### Dependence of the band gap of Si (diamond) on thickness of a hydrogen-capped film with (110) faces

A target band gap of 2.19 eV for Si (diamond), within 0.03 eV, is approached by varying the thickness of a hydrogen-capped film with (110) faces, with each run computed using HSE06 in Quantum ESPRESSO. The crystal structures were not relaxed in these calculations but taken from a prior relaxation with PBEsol. The search was confined to the discrete settings 5.8, 7.7, 9.6 and 11.5 Å.

A value of 1.62 eV results from the initial calculation at 11.5 Å. The value from the first run at an extreme setting was found to be too low, which left settings on one side only. 7.7 Å was taken next and gave 1.89 eV. Proceeding further in the same direction, a calculation at 5.8 Å is performed and gives 2.20 eV. The target of 2.19 eV is thus met within the tolerance, and no further runs were required.